For ScCuS2 (P3m1), the question was at which strain along [0001] under uniaxial stress its band gap would equal 0.874 eV, within 0.004 eV. It was answered with PBEsol calculations run in SIESTA 5.4.2. The settings open to the runs were limited to -2.4, -1.6, -0.8 and 0 %.

The starting point was 0 %, where the value came out as 0.823 eV. Starting from an extreme setting gave a value that was too low. With every remaining setting on one side, -1.6 % was tried next, and the result was 0.876 eV. This met the target within the tolerance. In all, two runs were made. Exactly 0.874 eV would have been reached at about -1.540 %, interpolating between the runs.